For CdHg3SeS3 (Amm2), we search for the share of Hg replaced by Mg that gives a band gap of 0.6 eV, within 0.1 eV. Each run uses r2SCAN in VASP. The workflow accepts only 0, 33.3, 66.7 and 100 % as settings, so the answer has to come from this list.

We begin with 66.7 %, which gives 1.6 eV. This is too high, and one run does not show which way to go, so we try 0 % next. It gives 0.0 eV. Fitting a straight line to the last two runs puts the target near 25 %. We take 33.3 %, the closest setting, which yields 0.6 eV. That is close enough to the target of 0.6 eV, and the search ends.